**Searching crystals of space group Fm-3m for a wanted transverse speed of sound**

Our aim was to find a candidate among 11 crystals of space group Fm-3m with a transverse speed of sound within 0.100 km/s of 3.263 km/s. The calculations were done one crystal at a time in SevenNet 0.13.0 with SevenNet-0+D3(BJ). From earlier calculations we already know the volume per atom for every candidate. These values are shown here:

\begin{tabular}{lr}
\hline
candidate & volume per atom (Å³) \\
\hline
Ba2NbAlO6 & 12.91 \\
BaSrZr2O6 & 14.86 \\
Ba2TaAlO6 & 12.83 \\
Cs2GePbCl6 & 32.86 \\
Ba2TaAsO6 & 14.43 \\
NaCeTi2O6 & 11.56 \\
K2PdF6 & 15.90 \\
NaScTi2O6 & 11.12 \\
NaLi7F8 & 8.61 \\
Ba2TiPbO6 & 14.34 \\
Ba2ScNbO6 & 14.19 \\
\hline
\end{tabular}

Earlier results for crystals of space group Fm-3m show that those with a larger volume per atom mostly have a lower transverse speed of sound. We used this to guide which candidate to try.

First we calculated Ba2TaAlO6: 3.429 km/s. The value is above the target, so we picked Ba2ScNbO6, which has a larger volume per atom (14.19 Å³). Its result is 3.783 km/s. With Ba2ScNbO6 the value moved the wrong way, even though the rule of thumb said otherwise. The volume per atom alone does not settle it, so we went on. To bring the value down I chose K2PdF6, with a larger volume per atom (15.90 Å³). It gives 1.721 km/s. A straight line through the last two results puts the target at a volume per atom of about 14.62 Å³. Of the candidates left, Ba2TaAsO6 comes nearest (14.43 Å³), and it gives 2.938 km/s. A linear estimate based on the last two results gives a volume per atom of about 14.04 Å³. Of the remaining crystals, Ba2TiPbO6 is closest at 14.34 Å³, and its result is 3.197 km/s. This crystal fits the target of 3.263 km/s, and the search ends after five runs.